# Finding a crystal with a given substitution energy among point defects in crystals that contain sulfur

Among 11 point defects in crystals that contain sulfur, we look for one whose substitution energy equals 2.149 eV to within 0.100 eV. The substitution energy is calculated with PBE+D3(BJ) in GPAW, one candidate after another. Before starting, we list the change in volume per atom of each candidate, which is known from earlier calculations.

```
candidate  crystal structure                      defect  change in volume (%)
WMoSe2S2               P-6m2  Bi-doped, cell of 24 atoms                  5.18
VMoSeS3                 P3m1  Ga-doped, cell of 24 atoms                  1.77
Ga3InS4                 P3m1  Sn-doped, cell of 32 atoms                  1.78
WMoTeS3                 P3m1  Bi-doped, cell of 36 atoms                  2.82
Mo4Se5S3                P3m1   P-doped, cell of 36 atoms                 −0.79
ZrMoS4                   R3m  Ta-doped, cell of 24 atoms                 −1.71
ZrSnS4                  P3m1  In-doped, cell of 24 atoms                 −1.07
MoSnS4                 P-6m2  Cu-doped, cell of 24 atoms                 −3.57
SnSeS                     Cm   P-doped, cell of 24 atoms                 −3.47
NbMo3SeS7               P3m1  Sb-doped, cell of 36 atoms                  1.05
NbW3S8                  Pmm2  Te-doped, cell of 24 atoms                  3.20
```

Among point defects in crystals that contain sulfur, a larger change in volume per atom has mostly gone together with a higher substitution energy in earlier results. We use this trend to decide which candidate to try next.

1. Our first choice is Cu-doped MoSnS4, for which we obtain 0.993 eV.
2. As the last result is too low, we pick In-doped ZrSnS4, whose change in volume per atom of −1.07 % is larger, and find 0.837 eV.
3. The rule of thumb fails for In-doped ZrSnS4, whose result lies further from the target, and this reminds us that the change in volume per atom is not the only influence. We carry on with the search. To raise the result, a candidate with a larger change in volume per atom is selected: Sb-doped NbMo3SeS7 (1.05 %), giving 2.122 eV.

That falls within the tolerance, so the search ends here with this crystal after three runs.